Here 8 crystals of space group P-3m1 that contain phosphorus are searched for a band gap of 1.823 eV, within 0.020 eV, with one candidate at a time calculated by HSE06@PBE in GPAW. The crystal structures had been relaxed with PBE before these calculations.

Listed below is the mean atomic mass of every candidate, which is known in advance.

```json
[
  {"candidate": "BaCd2P2", "mean atomic mass (u)": 85},
  {"candidate": "CaBe2P2", "mean atomic mass (u)": 24},
  {"candidate": "BaMg2P2", "mean atomic mass (u)": 50},
  {"candidate": "SrMg2P2", "mean atomic mass (u)": 40},
  {"candidate": "SrCd2P2", "mean atomic mass (u)": 75},
  {"candidate": "BaSrMg4P4", "mean atomic mass (u)": 45},
  {"candidate": "Hf2P2S", "mean atomic mass (u)": 90},
  {"candidate": "CaCd2P2", "mean atomic mass (u)": 65}
]
```

Since earlier results for crystals of space group P-3m1 that contain phosphorus show a higher mean atomic mass mostly going with a smaller band gap, the candidates are chosen accordingly.

The search starts with BaSrMg4P4, which gives 1.890 eV.

Next, because the value is too high, comes BaMg2P2, whose mean atomic mass of 50 u is higher. Its result is 1.825 eV.

The crystal thus meets the target within the tolerance, and the search ended.